# Memo: band gap requirement and candidate selection among crystals that contain oxygen

To find which of 13 crystals that contain oxygen reaches a band gap of 4.08 eV (within 0.20 eV), candidates were run one by one with LDA in the unnamed code. Before these calculations, all structures were relaxed using PBEsol.

For guidance, the table gives the already known mean atomic mass of every candidate.

```
candidate           mean atomic mass (u)
VRuBi2O6 (P4/mmm)                  66.60
TiO2 (Pbcn)                        26.62
Sr2RuSnO6 (P4/mmm)                 49.10
NbV3O8 (C2/m)                      31.14
CaZnC2O6 (R-3)                     22.55
SiO2 (Pbcn)                        20.03
Ba3BPO3 (P6_3/mmc)                 62.72
SrTiO3 (Amm2)                      36.70
Ti2NbVO8 (Immm)                    30.63
SrHfAl2O6 (R32)                    41.61
GeO2 (Pbcn)                        34.88
MgZnO2 (R-3m)                      30.42
SiO2 (P4_12_12)                    20.03
```

Within crystals that contain oxygen, the mean atomic mass and the band gap have tended to move in opposite directions: those with a higher mean atomic mass mostly have a smaller band gap. This informs the choice.

1. A first calculation for Ba3BPO3 returns 1.21 eV.
2. The value is below target. A lower mean atomic mass should help, so SrHfAl2O6 (mean atomic mass 41.61 u) was run next and gives 3.73 eV.
3. The next choice follows a straight line through the last two results, which reaches the target at a mean atomic mass near 38.68 u. Nearest remaining is SrTiO3 (36.70 u), with 1.85 eV.
4. Against expectation, SrTiO3 lands further from the target. Mean atomic mass alone does not decide the outcome, and the search goes on. Next, SiO2 (Pbcn), picked for its lower mean atomic mass of 20.03 u because the last value was too low. It returns 5.62 eV.
5. A straight line through the last two results puts the target at a mean atomic mass of about 26.84 u. Of the remaining candidates, TiO2 comes nearest (26.62 u), and it gives 2.59 eV.
6. Drawing a straight line through the last two points places the target near a mean atomic mass of 23.38 u. CaZnC2O6 (22.55 u) is nearest among those left and gives 3.95 eV.

The crystal meets the requirement, so no further candidates are checked. Total: six runs.